**Which of the crystals that contain gallium has the required Debye temperature**

The task is to find a crystal with a Debye temperature of 281.49 K, within 10.00 K, among 11 crystals that contain gallium. The Debye temperature of each candidate is computed separately with SevenNet-0+D3(BJ) in SevenNet 0.13.0. Values of mean nearest-neighbour distance for the candidates, known from earlier calculations, are given in the table.

```
candidate	structure	mean nearest-neighbour distance (Å)
AlGa3In2N6	P31m	1.96
Sr2CaGa3Ge3H3	R3	2.12
GaCuS2	Ama2	2.25
AlGa2InSbAs3	R3m	2.51
Ga4GeSb2Te	Fmm2	2.54
LuGaO3	C2/m	1.92
YScGaN3	P3m1	2.24
Lu2AlGaO6	Cm	1.96
La2AlGaO6	R-3	2.02
Y2AlGaO6	R3	1.98
AlGa3In2N6	P3m1	1.96
```

The choice is guided by a trend seen in earlier results for crystals that contain gallium: a larger mean nearest-neighbour distance mostly comes with a lower Debye temperature.

A first calculation, for AlGa3In2N6 (P3m1), yields a Debye temperature of 498.31 K.

The value exceeds the target, so the choice moves to a larger mean nearest-neighbour distance. GaCuS2 (2.25 Å) gives 285.87 K.

The condition is satisfied, and the search is complete after two runs.